Calculations with WC in GPAW 26.7.0 are performed on one candidate at a time to find which of 15 crystals that contain gallium has a band gap of 1.084 eV, within 0.060 eV. The calculations were carried out on structures that had already been relaxed with PBEsol. The table below lists the known mean atomic mass of each candidate.

| candidate | structure | mean atomic mass (u) |
|---|---|---|
| AlGaInP3 | P3m1 | 50.74 |
| GaIn2Sb3 | P3m1 | 110.77 |
| AlGa2InO6 | R3 | 37.72 |
| YGaN2 | P-4m2 | 46.66 |
| GaInBi2 | P3m1 | 150.63 |
| AlGaIn2N4 | Cm | 47.80 |
| AlGa3SbAsP2 | Amm2 | 61.85 |
| GaAlAs2 | P3m1 | 61.64 |
| YScGaAu | F-43m | 100.14 |
| YGa2N3 | Cm | 45.06 |
| ScGaCu2O4 | C2/m | 38.22 |
| AlGaInP3 | Cm | 50.74 |
| Al2Ga3AsP4 | Cm | 46.20 |
| GaIn3AsN3 | P3m1 | 66.39 |
| AlGa3As2P2 | P3m1 | 55.99 |

Earlier results for crystals that contain gallium show that those with a higher mean atomic mass mostly have a smaller band gap. This trend was used to guide the choice of candidates.

1. Calculation of AlGa3SbAsP2 as the first candidate yields 0.453 eV.
2. To raise the result, a crystal with a lower mean atomic mass is selected: AlGa2InO6 (37.72 u). Its calculation yields 2.616 eV.
3. A straight line through the last two results places the target at a mean atomic mass of about 54.81 u. Of the remaining candidates, AlGa3As2P2 comes nearest (55.99 u) and gives 1.008 eV.
4. This result is too low, so a crystal with a lower mean atomic mass is taken next: AlGaInP3 (P3m1), with a mean atomic mass of 50.74 u. It gives 1.080 eV.

The target of 1.084 eV is reached within the tolerance, and the search was completed after four runs with this crystal.